Calculations with PBE+U in VASP, made one candidate at a time, are used to find which of 10 crystals of space group P-6c2 that contain oxygen reaches a formation energy of -1.840 eV/atom, within 0.040 eV/atom.

What we do know beforehand is the mean atomic mass of every candidate, as follows.

| candidate | mean atomic mass (u) |
|---|---|
| EuSi3GeO9 | 32.35 |
| RbMnAs3O9 | 36.37 |
| CsMn3MoO9 | 38.40 |
| RbFeAs3O9 | 36.43 |
| RbVSn3O9 | 45.47 |
| KMnP3O9 | 23.64 |
| KMnAs3O9 | 33.06 |
| SrMnGe3O9 | 36.03 |
| RbTaMn3O9 | 41.09 |
| CsNiP3O9 | 30.61 |

For crystals of space group P-6c2 that contain oxygen, past results indicate that the mean atomic mass and the formation energy tend to rise together. A higher mean atomic mass therefore points to a higher formation energy, which informs the next choice.

We start with CsMn3MoO9, which gives -1.768 eV/atom. To bring the value down, the next choice has a lower mean atomic mass: RbFeAs3O9, at 36.43 u, giving -1.753 eV/atom. The result for RbFeAs3O9 moved away from the target, against the rule of thumb, so the mean atomic mass is not all that counts. The search goes on. To bring the value down, the next choice has a lower mean atomic mass: SrMnGe3O9, at 36.03 u, giving -2.244 eV/atom. Since the value is below the target, a crystal with a higher mean atomic mass comes next. RbMnAs3O9, whose mean atomic mass is 36.37 u, yields -1.842 eV/atom. This is the crystal being sought, so the search ends here.